Task: among 11 crystals of space group R3m that contain nitrogen, locate one whose density lies within 0.2 g/cm³ of 8.5 g/cm³. Each candidate gets its own r2SCAN+rVV10 calculation in VASP 6.6.1.

The table below gives the mean atomic mass, known in advance, for each candidate.

```
candidate,mean atomic mass (u)
Zr3N2,60.3
AlGaSbN,58.1
AlGaAsN,46.4
CdSiN2,42.1
YScN2,40.5
Al2B3PN4,17.3
TaWN,126.3
AlGaPN,35.4
ScAuIN,95.7
HfSi4GeN8,34.0
ScInN2,46.9
```

Among crystals of space group R3m that contain nitrogen, a higher mean atomic mass mostly goes with a higher density, according to earlier results. The search uses this to pick candidates. TaWN goes first, with a density of 16.6 g/cm³. The result lies above the target. Next is AlGaSbN, whose mean atomic mass is lower (58.1 u), and it yields 5.2 g/cm³. Since the value is too low, we try ScAuIN, which has a higher mean atomic mass (95.7 u). Result: 8.4 g/cm³. The result meets the target of 8.5 g/cm³, so this crystal is the answer.